### Screening crystals of space group P4/mmm for a target density

Which of these 10 crystals of space group P4/mmm has a density of 12.723 g/cm³, within 0.300 g/cm³? The density is calculated with PBE in SIESTA, one candidate at a time.

The table below gives the known mean atomic mass of each candidate.

```
candidate  mean atomic mass (u)
SrCuO2                       46
KVO2                         31
NiCu5                        63
LuAl2BiO6                    53
IrW                         188
TaCo2Rh                     100
Ba2NbSnO6                    58
KLaZr2O6                     46
Fe4Co3Ni                     57
W3MoO12                      52
```

For crystals of space group P4/mmm, earlier results point to a rule: a higher mean atomic mass usually means a higher density. That guides the choice of candidates. A first calculation for SrCuO2 gives a density of 5.540 g/cm³. Too low. We move to a higher mean atomic mass and try TaCo2Rh (100 u), which gives 12.810 g/cm³. This is the crystal the search was after, found after two runs.